For GePb4C3 (Amm2), the biaxial strain in the (010) plane was sought at which the volume per atom equalled 21.07 Å³ to within 0.05 Å³. The volume per atom was calculated with PBEsol using GPAW 26.7.0. The calculations were restricted to -3, -2, -1 and 0 %, and no other settings were available.

Starting at 0 %, the calculation gave a value of 21.40 Å³.

The current value was too high, and because stretching a crystal usually gives it more volume, the search turned to the side this implied. At -2 % the result was 20.92 Å³.

From a linear estimate based on the last two runs, the target was expected at about -1.4 %. The next run, at -1 %, gave 21.15 Å³.

The target of 21.07 Å³ lay between the results for the neighbouring settings -2 % and -1 %, but neither came within the tolerance. The closer of the two was -1 %, with 21.15 Å³. A straight-line interpolation between the two results placed the target at about -1.3 %.